## Looking through crystals of space group Amm2 that contain carbon for the right bulk modulus

Which of 9 crystals of space group Amm2 that contain carbon has a bulk modulus of 88.70 GPa, to within 8.00 GPa? We calculate the bulk modulus for one candidate at a time, using SevenNet-0 in SevenNet. The table below lists the volume per atom of each candidate, taken from earlier calculations.

```json
[
  {"candidate": "Ti2Ta2NbVC6", "volume per atom (Å³)": 10.612},
  {"candidate": "Ge15C", "volume per atom (Å³)": 21.772},
  {"candidate": "Nb3Mo2CN4", "volume per atom (Å³)": 10.866},
  {"candidate": "Si15C", "volume per atom (Å³)": 18.939},
  {"candidate": "Ta2NbC3", "volume per atom (Å³)": 11.713},
  {"candidate": "Nb3Mo2C2N3", "volume per atom (Å³)": 10.959},
  {"candidate": "Ta2Nb3C2N3", "volume per atom (Å³)": 11.343},
  {"candidate": "Nb4Cr4CN3", "volume per atom (Å³)": 11.359},
  {"candidate": "La2BC3", "volume per atom (Å³)": 17.502}
]
```

For crystals of space group Amm2 that contain carbon, earlier results suggest that the bulk modulus is mostly lower where the volume per atom is larger. This is our guide in choosing the next candidate. First, Ge15C: the calculation gives 51.25 GPa. Too low. Following the rule of thumb, we move to a smaller volume per atom and try Si15C (18.939 Å³), which gives 87.26 GPa. That is close enough to the target of 88.70 GPa, so the search ends with this crystal.